Here it is shown how one of 12 selenium-doped crystals can be found with a substitution energy within 0.200 eV of −1.295 eV. Each calculation is made with PBEsol in VASP and covers a single candidate. Earlier calculations have provided the distance to the site's neighbours of all candidates. They are collected in the following table.

```
candidate  crystal structure                                                               defect  mean distance to neighbours (Å)
AlGa4N5                  I-4                                           Se-doped, cell of 30 atoms                            2.356
SrHfSb2                 R-3m                                           Se-doped, cell of 28 atoms                            3.015
SiO2                  P6_322                                           Se-doped, cell of 36 atoms                            1.890
AlIn2As3               I-4m2                                           Se-doped, cell of 30 atoms                            2.660
Ti2CN                 P4/mmm                                           Se-doped, cell of 32 atoms                            2.343
Zr6FeTe2               P-62m                                           Se-doped, cell of 27 atoms                            2.893
Al4SbAs2P               Pmm2                                           Se-doped, cell of 32 atoms                            2.556
Zn2HgS3                 P3m1                                           Se-doped, cell of 36 atoms                            2.555
MgAgSb                 I-4m2  Se-doped, +1.2% biaxial strain in the (001) plane, cell of 24 atoms                            2.831
InN                rock salt                                           Se-doped, cell of 32 atoms                            2.570
LaTaN2O                 Fmmm                                           Se-doped, cell of 30 atoms                            2.410
ZnGeCS            I2_12_12_1                                           Se-doped, cell of 32 atoms                            2.441
```

Among selenium-doped crystals, a larger distance to the site's neighbours has mostly been found together with a lower substitution energy in earlier results. The search is guided by this rule. The calculation is first made for Se-doped Zr6FeTe2, giving −0.588 eV. The value is too high. The next candidate is therefore Se-doped SrHfSb2, whose distance to the site's neighbours of 3.015 Å is larger, and −1.369 eV is found for it. The crystal that was sought has thus been found.